Search for the biaxial strain in the (0001) plane that brings the density of Cd7Se2S5 (R3m) to 4.91 g/cm³, within 0.01 g/cm³, using PBE calculations in Quantum ESPRESSO 7.5. We are restricted to -4.5, -3, -1.5 and 0 %. Any other setting cannot be run.

At −4.5 % the result is 5.10 g/cm³.

The result is too high, and stretching a crystal usually lowers its density. Moved to −3 % accordingly, which gives 5.00 g/cm³.

The last two runs, joined by a straight line, meet the target at roughly −1.6 %. Using −1.5 %, the nearest available, gives 4.91 g/cm³.

That meets the target of 4.91 g/cm³ within tolerance. No further runs needed.